Search log for Al2Au (antifluorite): which pressure gives a lattice parameter a of 5.823 Å, with a tolerance of 0.009 Å? Each point is an MS2 calculation in GPAW. Runs can be done at 0, 4, 8, 12 and 16 GPa only.

Starting point 16 GPa yields 5.803 Å.
Because pressure usually shortens the lattice parameters, a value that is too low means stepping toward 12 GPa. Result: 5.847 Å.
Closing this search with no hit. Best result is 5.803 Å from 16 GPa. The target, 5.823 Å, falls between the results for the adjacent settings 12 GPa and 16 GPa, and a straight line between them would reach it near 14.2 GPa.